The question addressed here is which of 10 crystals of space group Fm-3m reaches a formation energy of -1.42 eV/atom, allowing a deviation of 0.04 eV/atom. Candidates were calculated singly with MACE-MPA-0 in MACE.

The mean nearest-neighbour distance of each candidate is known from earlier calculations and is listed in the table below.

| candidate | mean nearest-neighbour distance (Å) |
|---|---|
| Li6ZnCl8 | 2.5406 |
| BaBiO3 | 2.3950 |
| K2PtCl6 | 2.6204 |
| SrSn2PbO6 | 2.2262 |
| Fe3Si | 2.4412 |
| Li6HgCl8 | 2.6290 |
| K2TeI6 | 3.2416 |
| Li6CdCl8 | 2.6163 |
| KLaHf2O6 | 2.2323 |
| La2AlFeSe6 | 2.6222 |

The selection is guided by earlier results for crystals of space group Fm-3m: in these, a larger mean nearest-neighbour distance mostly goes with a higher formation energy.

For BaBiO3, the first candidate, the calculated formation energy is -1.96 eV/atom.

The next candidate is Li6CdCl8, selected for its larger mean nearest-neighbour distance of 2.6163 Å, since the previous value was too low. Its result is -1.76 eV/atom.

As the result falls short of the target, the search moves to a larger mean nearest-neighbour distance. The next candidate, Li6HgCl8 (2.6290 Å), yields -1.65 eV/atom.

The value lies below the target. K2TeI6, whose mean nearest-neighbour distance is larger at 3.2416 Å, is therefore calculated next and gives -0.90 eV/atom.

With four runs completed, the search is closed without a result. The wanted crystal is expected to have a mean nearest-neighbour distance somewhere between 2.6290 Å and 3.2416 Å, according to the results and the rule followed throughout, and no untried candidate meets this condition. The closest value was -1.65 eV/atom, found for Li6HgCl8.